Using PBEsol in GPAW 26.7.0, we seek the strain along [0001] under uniaxial stress for which the volume per atom of Cs2GeI3Cl3 (R3m) comes to 36.79 Å³, allowing a tolerance of 0.03 Å³. Runs were possible at -0.75, 0, +0.75 and +1.5 % and at no other settings, which limits the question to these points.

A first calculation at +1.5 % gives 36.96 Å³. The value so far was too high. Because stretching a crystal usually gives it more volume, the next run used 0 %, which gave 36.58 Å³.

From the last two runs, a linear estimate puts the target at roughly +0.83 %. At +0.75 %, the closest setting available, the result is 36.77 Å³. The value is therefore acceptable, and the search concludes after three runs in total.